Our aim is a volume per atom of 31.14 Å³ for Ga2In2Te3Se (Fmm2), within 0.03 Å³, by choosing the strain along [010] under uniaxial stress. We find the right setting through SevenNet-l3i5 calculations done with SevenNet. The settings open to us are limited to 0, +1.5, +3 and +4.5 %, so only these can be considered.

Our starting point is 0 %. There the result is 30.66 Å³. We know that stretching a crystal usually gives it more volume. With the current value too low, this points to +1.5 % as the next setting, and the run there gives 30.89 Å³.

Fitting a straight line to the last two points, we expect the target at roughly +3.1 %. The closest available choice, +3 %, yields 31.13 Å³. So +3 % is the answer, with a value of 31.13 Å³. We needed three runs to reach it.